Which of 10 sheets that contain selenium has an ionisation energy of 5.43 eV, within 0.05 eV? We calculate the ionisation energy one candidate at a time with PBE+D3(BJ) in PySCF.

Each candidate's band gap, taken from earlier calculations, is listed in the table.

\begin{tabular}{lrr}
\hline
candidate & form & band gap (eV) \\
\hline
Sn2Se3S & single layer & 0.757 \\
Bi2Sb2Te5Se & 2 layers & 0.415 \\
Sb2TeSe2 & 2 layers & 0.407 \\
Bi2Sb4Te6Se3 & single layer & 0.800 \\
SnSeS & single layer & 0.921 \\
GaSe & single layer & 2.040 \\
BiSb3Te4Se2 & single layer & 0.730 \\
InBiTeSe2 & single layer & 0.474 \\
Sb2Se3 & 2 layers & 0.290 \\
GaInSeS & 3 layers & 0.908 \\
\hline
\end{tabular}

The choice is guided by earlier results for sheets that contain selenium: those with a larger band gap mostly have a higher ionisation energy.

First, GaInSeS is calculated: 5.62 eV. Too high. A smaller band gap is needed, so BiSb3Te4Se2 (band gap 0.730 eV) is calculated, giving 5.02 eV. A linear estimate places the target near a band gap of 0.852 eV. The closest remaining candidate, Bi2Sb4Te6Se3 at 0.800 eV, yields 5.09 eV. The search ends without a match. The results so far and the guiding rule place the wanted band gap between 0.800 eV and 0.908 eV, but no untried candidate falls in this interval. The closest result is that of GaInSeS, at 5.62 eV.